The aim here is to find the pressure at which the volume per atom of Sr2TiPbO6 (Amm2) reaches 13.6 Å³, within 0.1 Å³. This is done with calculations using PBE in VASP 6.6.1. It should be kept in mind that runs are possible only at 0, 3, 6, 9 and 12 GPa.

A first run is made at 0 GPa, and it gives 14.5 Å³.

Because pressure lowers the volume per atom, and the value at this point is too high, it makes sense to move to 6 GPa. This run gave 13.6 Å³. With this value inside the tolerance, the search is finished.